Calculations with PBE in Quantum ESPRESSO were used to find the share of Zn replaced by Mg that brought the band gap of ZnSe (zinc blende) to 1.13 eV, within 0.07 eV. Runs were possible only at 0, 25, 50, 75 and 100 %.

First run at 75 %: 2.08 eV. Since the value was too high and one run gave no direction, the next run was placed at 25 %. Result: 1.43 eV. The last two results, joined by a straight line, put the target near 2 %. The next run was at 0 %, the closest available, and gave 1.15 eV. The result lay within the tolerance, so the search stopped there.